I want to find the biaxial strain in the (010) plane at which Ga6As5P (Cm) has a density of 5.040 g/cm³, within 0.010 g/cm³. For this I use PET-OMat-S in UPET 0.3.1. I can only run the calculation at -3, -2, -1 and 0 %, so I will restrict the search to these settings.

Starting at 0 %, I find 4.894 g/cm³.
The value so far is too low. Since stretching a crystal usually lowers its density, I move to -1 %, which gives 4.963 g/cm³.
From a straight line through the two latest points I estimate about -2.1 %. So I run at -2 %, the nearest setting available, and find 5.034 g/cm³.
With 5.034 g/cm³ at -2 %, I have reached 5.040 g/cm³ within the tolerance, after three runs in total.